### Finding the strain along [010] under uniaxial stress that gives CdSiGeSnO7 (P1) a chosen minimum direct gap

At what strain along [010] under uniaxial stress does the minimum direct gap of CdSiGeSnO7 (P1) reach 2.401 eV, to within 0.005 eV? We answer this with calculations using PBEsol in VASP. The choice is restricted to -2.4, -1.2, 0, +1.2 and +2.4 %, since these are the only settings at which a run can be made.

The first run, at 0 %, gives 2.467 eV.

This is too high, and a single run does not tell us which way to go. A second run at +2.4 % gives 2.404 eV.

The search is finished, since this value is close enough to 2.401 eV. It took two runs.